Dependence of the ionisation energy of MoS2 (single layer) on biaxial strain in its plane

For MoS2 (single layer), the biaxial strain in its plane that gives an ionisation energy of 5.72 eV within 0.01 eV is determined with PBE, using VASP. No settings other than 0, +1.2, +2.4 and +3.6 % can be used for runs.

The first run, at 0 %, gives 5.92 eV.

The first run was made at one end of the available settings, and its value was too high. Only settings on one side remain, so +2.4 % was run next. It gave 5.76 eV.

The direction of the last step was correct, though not sufficient. At +3.6 %, further along, 5.70 eV is obtained.

No setting gives a result within the tolerance. The target of 5.72 eV lies between the results for the neighbouring settings +2.4 % and +3.6 %, but neither is close enough. The closest is +3.6 %, with 5.70 eV. A straight line between the two results reaches 5.72 eV at about +3.2 %.